Finding the share of Si replaced by Sn that gives GeSiC2 (P-4m2) a target lattice parameter c

The target here is a lattice parameter c of 9.22 Å for GeSiC2 (P-4m2), accepted within 0.04 Å. Runs at different values of the share of Si replaced by Sn are calculated with PBEsol in the unnamed code until one meets it. Runs are available only at the following settings: 0, 25, 50, 75 and 100 %.

The search starts at 100 %, where the result is 9.65 Å. With the first run at the edge of the available settings already too high, the search can only continue in one direction. It proceeds to 50 %, where the result is 9.22 Å. With this result inside the tolerance, the workflow stops, having used two runs in total.